At what pressure does the mean nearest-neighbour distance of Rb2CdPbCl6 (P4/mmm) reach 2.74 Å, within 0.01 Å? Calculations with PBEsol in VASP were used to find out. Calculations are available only at the following settings: 0, 1.5, 3 and 4.5 GPa.

At 0 GPa, the starting point, the result is 2.84 Å. The value so far is too high. Since pressure usually brings the atoms closer together, the next setting to try is 3 GPa, which gives 2.77 Å. From the last two runs, a linear estimate places the target at about 4.3 GPa. At 4.5 GPa, the closest available setting, the result is 2.75 Å. That is close enough to the target of 2.74 Å, and the search ends.